The task was to identify, among 12 crystals of space group Pm-3m, a crystal with a transverse speed of sound of 3.546 km/s ± 0.070 km/s. I calculated candidates one by one using r2SCAN in the unnamed code. For each candidate, the mean nearest-neighbour distance from earlier calculations is as follows.

```
candidate,mean nearest-neighbour distance (Å)
Ca3GeP,2.9063
Y4BiSb3,3.1178
HfTa3C4,2.2500
Sr4TeS3,3.1193
Y4Bi3Sb,3.1462
La3ScN,2.8054
Sn3PbS4,2.9271
WO,2.0582
La4Bi3Sb,3.3179
Hf4CN3,2.2768
Zr4CN3,2.3085
Y3ZnN,2.5795
```

Earlier results for crystals of space group Pm-3m show that those with a larger mean nearest-neighbour distance mostly have a lower transverse speed of sound. I use this to guide the choice.

I began with La4Bi3Sb, whose transverse speed of sound I calculated as 2.015 km/s. To bring the value up, I picked Y3ZnN, with a smaller mean nearest-neighbour distance (2.5795 Å), and got 3.506 km/s. With this result inside the tolerance, I have found the crystal, after two runs.